We searched for the biaxial strain in the (0001) plane that brought the electronic permittivity of SnS2 (CdI2 type) to 7.755, within 0.020, using PBE+D3(BJ) calculations performed with VASP. The grid of settings comprised -3.6, -2.4, -1.2 and 0 % only.

A first calculation was made at -1.2 % and gave 7.912. As the first result lay above the target and its dependence on the setting was not yet known, the next run was made at 0 %. This gave 8.057. A linear estimate from the last two runs placed the target near -2.5 %, so the next run was made at -2.4 %, the closest available setting. It gave 7.806.

The last step had moved in the right direction but not far enough, so the next run was made further on, at -3.6 %. It gave 7.754. With this result inside the tolerance, the search ended. An interpolation of the results indicated that exactly 7.755 would be obtained at roughly -3.58 %.